We search 11 crystals that contain cadmium for a longitudinal speed of sound of 4.37 km/s, with a tolerance of 0.06 km/s, calculating one candidate at a time with PBE in VASP 6.6.1.

Earlier calculations give the volume per atom of each candidate, as listed in the table below.

| candidate | volume per atom (Å³) |
|---|---|
| Cd4Te2SeS (P3m1) | 32.041 |
| BeCd2TeSe2 (P3m1) | 27.363 |
| InCdAg2 (Pmm2) | 20.196 |
| Mg2ZnCdO4 (R3m) | 10.733 |
| ZrCdCu2 (Heusler) | 16.506 |
| MnCdTe2 (P4/mmm) | 26.824 |
| ZnCdTe2 (I-42d) | 32.684 |
| ZnCdHg2S4 (P-42m) | 24.895 |
| ZnCdHgTe3 (Cm) | 34.032 |
| Cd3TeSeS (P3m1) | 30.557 |
| CdO (wurtzite) | 17.077 |

For crystals that contain cadmium, previous calculations suggest that as the volume per atom rises, the longitudinal speed of sound tends to fall. We choose the next candidate on that basis. The first candidate is ZnCdHg2S4, whose longitudinal speed of sound comes out at 3.71 km/s. The value lies below the target, and the next choice is therefore InCdAg2, with a smaller volume per atom of 20.196 Å³. Its result is 3.18 km/s. This result for InCdAg2 goes against the rule of thumb, moving away from the target. The volume per atom is evidently not the only factor, so the search goes on. To bring the value up, we pick a crystal with a smaller volume per atom: Mg2ZnCdO4, at 10.733 Å³. This gives 6.55 km/s. The last two results, joined by a straight line, point to a volume per atom near 16.854 Å³. We therefore try CdO (17.077 Å³), the nearest remaining candidate, and obtain 4.34 km/s. As this falls within the tolerance, the search ends with this crystal, after four runs in total.